Screening crystals that contain copper for a target elastic constant C11

Calculations with UPET at the PET-OMAD-S level were carried out candidate by candidate to find which of 14 crystals that contain copper has an elastic constant C11 of 52.5 GPa within 7.0 GPa.

Earlier calculations provide the volume per atom for every candidate, as summarized below.

```
candidate,structure,volume per atom (Å³)
KCu2BN2,I4/mmm,11.57
LiLuCu2,Heusler,16.32
NiCuSb2,P-3m1,17.90
AlCuSe2,I-42d,21.29
Ba2CuClO2,R-3m,24.49
AlNiCu,P3m1,12.05
ZrCu2N2,P-3m1,10.77
Li2CuPS4,I-4,18.22
LiZnCu2,Heusler,12.06
Cs2CuSbBr6,P4/mmm,32.34
In4CuAg,I422,20.50
ZnCuAgSiS4,I-4,18.82
ScGaCu2,Heusler,14.18
K3Cu3P2,R-3m,22.42
```

In earlier results for crystals that contain copper, crystals with a larger volume per atom mostly had a lower elastic constant C11, which guides the selection here.

The first candidate is LiZnCu2, with a calculated elastic constant C11 of 94.0 GPa. The value lies above the target, and the next candidate, ScGaCu2, has a larger volume per atom of 14.18 Å³. It yields 131.6 GPa. The value for ScGaCu2 departs further from the target, against the expected trend, so the volume per atom is evidently not the only factor. With the result above the target, we turned to In4CuAg, whose volume per atom of 20.50 Å³ is larger, and found 92.0 GPa. On a linear estimate, the target should be met at a volume per atom near 26.80 Å³. Ba2CuClO2, with a volume per atom of 24.49 Å³, is the nearest of the remaining crystals and gives 69.3 GPa. As the result is too high, Cs2CuSbBr6 was taken next because of its larger volume per atom, 32.34 Å³, and it gives 50.8 GPa. With this result, the search has found the crystal it was looking for, after five runs.